At which biaxial strain in the (001) plane does the density of states near the Fermi level of SrTiZnNi2 (Amm2) reach 0.83 states/eV per atom, within 0.01 states/eV per atom? We answer this with r2SCAN calculations in VASP. Calculations are available only at -2, -1, 0, +1 and +2 %.

At -1 %, the result is 0.73 states/eV per atom. Since the result is too low and a single run fixes no direction, -2 % is tried next and gives 0.71 states/eV per atom. The step went the wrong way, so 0 %, on the other side, follows. It gives 0.76 states/eV per atom. The linear estimate is about +2.8 %. Its nearest available setting, +2 %, returns 0.84 states/eV per atom. With this result within tolerance, the search for 0.83 states/eV per atom ends.